The task is to find the biaxial strain in the (10-10) plane at which MgZn3O4 (P3m1) has a mean nearest-neighbour distance of 1.979 Å, within 0.001 Å. The calculations use SevenNet-0+D3(BJ) in SevenNet. The available settings are limited to -1.5, -1, -0.5 and 0 %.

At 0 %, the first calculation gives 1.985 Å. So far the value is too high. It is known that stretching a crystal usually moves its atoms apart. This points to -0.5 % as the next setting. The result is 1.982 Å.

A linear estimate from the last two runs puts the target at about -1.00 %. The closest setting on offer is -1 %. It gives 1.979 Å. This is within the tolerance. The search ends.